Crystals of space group I-4m2: selection by elastic constant C13

Which of 12 crystals of space group I-4m2 has an elastic constant C13 of 107.90 GPa, within 4.00 GPa? Candidates are run in turn with MACE-MPA-0 in MACE.

For each candidate, the formation energy from earlier calculations is as follows.

```
candidate,formation energy (eV/atom)
ZrTi2NbO8,-3.0133
LuNbSiGeO8,-2.7675
ScBS3,-0.9411
AlGa2N3,-0.8337
In3SbN2,0.1681
ErCoCuB2,-0.3499
HfNbSi2O8,-3.0276
ZrCoNiSi2,-0.8079
ZrHfTiSiO8,-3.3138
GaIn2Sb3,-0.1258
ZrNbGe2O8,-2.4181
LaNbSi2O8,-2.9185
```

Earlier results for crystals of space group I-4m2 show that those with a higher formation energy mostly have a lower elastic constant C13. This guides the choice of candidates.

The first candidate is AlGa2N3. Its elastic constant C13 comes out as 125.78 GPa.

Above target. The next candidate, GaIn2Sb3, has a higher formation energy of -0.1258 eV/atom and returns 36.15 GPa.

A straight line through the two latest points meets the target near a formation energy of -0.6925 eV/atom, so ZrCoNiSi2 (-0.8079 eV/atom) is chosen. Result: 140.67 GPa.

The last two results, joined by a straight line, point to a formation energy of roughly -0.5940 eV/atom. Next: ErCoCuB2 (-0.3499 eV/atom), result 107.61 GPa.

This crystal meets the target, and no further candidates need to be checked.